The aim is to determine the pressure for which Al2CuSnS5 (P3m1) attains a lattice parameter a of 3.45 Å, within a tolerance of 0.01 Å. The calculations are carried out in SIESTA 5.4.2 with LDA. Calculations are available only at the following settings: 0, 2, 4 and 8 GPa.

The first run, at 0 GPa, gives 3.53 Å. So far the result is too high. It is known that pressure usually shortens the lattice parameters. The search therefore moves to 2 GPa, which yields 3.51 Å.

Linear estimation from the two latest results suggests a setting of about 8.0 GPa. The nearest one available, 8 GPa, returns 3.45 Å. This is close enough to the target of 3.45 Å to satisfy the tolerance. The search therefore ends, having required three runs.